The aim was to find the share of P replaced by Bi at which the distance to the site's neighbours of Al2GaInP4 (P-4m2) reached 2.40 Å, within 0.01 Å. Calculations with PBE in VASP were used. Runs were possible only at 0, 6.25, 12.5 and 25 %.

At 12.5 %, the first run gave 2.66 Å.
Since the result was too high and the direction was not yet known, a run at 6.25 % was added. It returned 2.65 Å.
The value approached the target without reaching it, so 0 % was tried next. It returned 2.40 Å.
The run at 0 % gave 2.40 Å, which met the target of 2.40 Å. In total, three runs were made.